We search for the biaxial strain in its plane that sets the band gap of ZrHfSe2S2 (single layer) to 0.52 eV within 0.02 eV. Each run uses PBE in CP2K. Calculations are available only at -2, -1, 0, +1 and +2 %.

We start at 0 %. This gives 0.77 eV.
The first value is too high. To learn which way to move, we run at +2 %. This gives 0.99 eV.
A linear estimate from the last two runs points to about -2.3 %. We run the closest available setting, -2 %. This yields 0.52 eV.
This agrees with the target within the tolerance, and the search ends.

The following table records each run in the sequence in which it was carried out.

| strain (%) | band gap (eV) |
|---|---|
| 0 | 0.77 |
| 2 | 0.99 |
| -2 | 0.52 |